# Finding the strain along [110] under uniaxial stress that gives BeSe (zinc blende) the wanted density

Our question is this: which strain along [110] under uniaxial stress brings the density of BeSe (zinc blende) to 4.36 g/cm³, to within 0.01 g/cm³? To find out, we run calculations with GFN1-xTB in tblite 0.8.0. The available settings are -2, -1, 0, +1 and +2 %, and runs can only be done at these values.

The calculation at 0 % comes first and gives 4.29 g/cm³. The current result is too low. We can use what we know, namely that stretching a crystal usually lowers its density, to pick -1 % as the next setting. It gives 4.32 g/cm³. A linear estimate based on the last two runs points to about -2.3 %. At -2 %, the nearest available setting, the result is 4.35 g/cm³. This result is within the tolerance, and we are done after three runs.

For an overview, the following table collects all the runs in the order they were carried out.

| strain (%) | density (g/cm³) |
|---|---|
| 0 | 4.29 |
| -1 | 4.32 |
| -2 | 4.35 |